At which pressure does the density of Ge2TeSe (P4/mmm) reach 6.02 g/cm³, within 0.01 g/cm³? Calculations with r2SCAN in VASP 6.6.1 answer this. Calculations are available only at the following settings: 0, 0.5, 1, 1.5 and 2 GPa.

Our starting point is 0 GPa, which gives 5.97 g/cm³. The value so far is too low. Since pressure raises the density, the next setting should lie on the side this indicates, so we try 1 GPa. It gives 6.07 g/cm³.

Taking the last two runs and joining them with a straight line, we expect the target at roughly 0.50 GPa. The closest available setting, 0.5 GPa, gives 6.02 g/cm³. The search therefore ends after three runs, since the result is within the tolerance.

For reference, the runs described above are collected in the following table, in the order they were carried out.

| pressure (GPa) | density (g/cm³) |
|---|---|
| 0 | 5.97 |
| 1 | 6.07 |
| 0.5 | 6.02 |